# Band gap across crystals that contain oxygen: finding a suitable candidate

The task is to find which of 10 crystals that contain oxygen has a band gap of 3.67 eV, within 0.10 eV. The band gap is computed with PBEsol in the unnamed code, one candidate at a time.

For each candidate we already have the formation energy from previous calculations, as listed here:

| candidate | structure | formation energy (eV/atom) |
|---|---|---|
| CaTi2SnO6 | P4mm | -2.767 |
| ZrSiO4 | I4_1/a | -3.171 |
| ScTaPb2O6 | Fm-3m | -2.408 |
| Bi2SeO6 | Ccce | -1.079 |
| GaFe2BiO6 | R3 | -1.332 |
| MgNiO3 | R-3 | -1.566 |
| MgMoO4 | I4_1/a | -2.278 |
| Sn9Pb3O16 | C222 | -1.220 |
| Cs2NaCuO2 | C2/m | -1.031 |
| Hf2SiGeO8 | Cmm2 | -2.771 |

For crystals that contain oxygen, previous results indicate that the band gap mostly falls as the formation energy rises: a higher formation energy tends to mean a smaller band gap. The choice of candidate follows this trend. Run 1: Sn9Pb3O16, giving 0.29 eV. Since the value is too low, the next choice is Hf2SiGeO8, whose formation energy of -2.771 eV/atom is lower. It yields 2.74 eV. A straight line through the last two results suggests a formation energy near -3.360 eV/atom. ZrSiO4, at -3.171 eV/atom, is the nearest remaining candidate and yields 4.25 eV. Result of the search: no match. The values computed so far, read against the search rule, place the required formation energy between -3.171 eV/atom and -2.771 eV/atom. None of the candidates we have not yet tried lies in that range. The value for ZrSiO4, 4.25 eV, was the closest.